**Point defects in crystals that contain bromine: search for a set maximum gap near the Fermi level**

The aim was to find which of 10 point defects in crystals that contain bromine had a maximum gap near the Fermi level of 2.57 eV, within 0.10 eV. The maximum gap near the Fermi level was calculated with r2SCAN in VASP, one candidate at a time.

The following table gives the distance to the site's neighbours of the candidates, as found in earlier calculations.

```
candidate   crystal structure                      defect  mean distance to neighbours (Å)
Cs2AgBiBr6              Fm-3m  Sb-doped, cell of 40 atoms                            2.807
ZnH8Br2N4                C2/m  Si-doped, cell of 30 atoms                            1.467
Ag3SBr                     R3  Te-doped, cell of 35 atoms                            2.776
BaBrF                  P4/nmm  Se-doped, cell of 24 atoms                            3.400
MnSbS2Br                 C2/m                    16.7% Cr                            2.616
RbBr                rock salt   I-doped, cell of 32 atoms                            3.578
K2BrCl                   R-3m   O-doped, cell of 28 atoms                            2.993
KBr                 CsCl type  Te-doped, cell of 32 atoms                            3.553
Na6BrClO2               Fm-3m  Se-doped, cell of 40 atoms                            3.099
Cs2PtBr6                Fm-3m   V-doped, cell of 36 atoms                            2.495
```

Earlier results for point defects in crystals that contain bromine had shown that those with a larger distance to the site's neighbours mostly had a larger maximum gap near the Fermi level. This guided the choice of candidates.

The first candidate was Se-doped Na6BrClO2, with a maximum gap near the Fermi level of 2.73 eV. This was too high, so a crystal with a smaller distance to the site's neighbours came next: O-doped K2BrCl, with 2.993 Å. It gave 2.57 eV. This crystal met the tolerance, and the search stopped after two runs.